**Screening crystals of space group P4/nmm for a target volume per atom**

There are 12 crystals of space group P4/nmm. We need one with a volume per atom of 24.79 Å³ within 1.00 Å³. Each candidate is run separately with PBE in VASP. For every candidate, the mean atomic mass is known in advance. It is given below.

```
candidate  mean atomic mass (u)
HfF2                       72.2
SrZrO2                     52.7
TiTl                      126.1
IrF                       105.6
Al4Co                      33.4
Cs2NdSe                   122.3
SrPrI                     118.5
Ag3BiAs                   121.5
Mg3ZrN                     35.6
Bi2Te2O                   137.8
NiSi2                      38.3
Si2I                       61.0
```

For crystals of space group P4/nmm, earlier results show a trend: those with a higher mean atomic mass mostly have a larger volume per atom. The search uses this.

Start: SrZrO2, with a volume per atom of 19.48 Å³. The result is below target. We move to a higher mean atomic mass and pick Si2I (61.0 u). Result: 24.63 Å³. The target was 24.79 Å³. This crystal meets it, so the search stops.